Out of 10 films with (100) faces, which has an ionisation energy of 5.631 eV, within 0.100 eV? I computed candidates one after another with PBEsol in VASP 6.6.1. Each candidate's band gap, from earlier calculations:

| candidate | crystal structure | film | band gap (eV) |
|---|---|---|---|
| YSc4N5(100) | I4/m | 14.4 Å | 0.15 |
| MgCd4Se5(100) | I-4m2 | 4.3 Å | 2.01 |
| BaSrTiSnO6(100) | I-4 | 8.5 Å | 2.30 |
| Cd2TeSe(100) | Pmn2_1 | 6.7 Å | 1.75 |
| B3P2N(100) | Imm2 | 7.5 Å | 0.83 |
| MgZnO2(100) | Pmn2_1 | 8.2 Å | 2.14 |
| RbLiS(100) | P4/nmm | 8.7 Å | 2.20 |
| TaNO(100) | C2/m | 6.2 Å | 2.35 |
| CdSeO4(100) | Pmn2_1 | 9.9 Å | 2.12 |
| Sr2ZrTiO6(100) | I4/m | 8.4 Å | 2.94 |

Going by past results for films with (100) faces, those with a larger band gap mostly show a higher ionisation energy, and the candidate is chosen accordingly.

TaNO(100) goes first and gives an ionisation energy of 7.407 eV.

Since the value is too high, the next candidate is Cd2TeSe(100), whose band gap is smaller (1.75 eV). Result: 5.625 eV.

That is the one, so no further candidates need to be checked.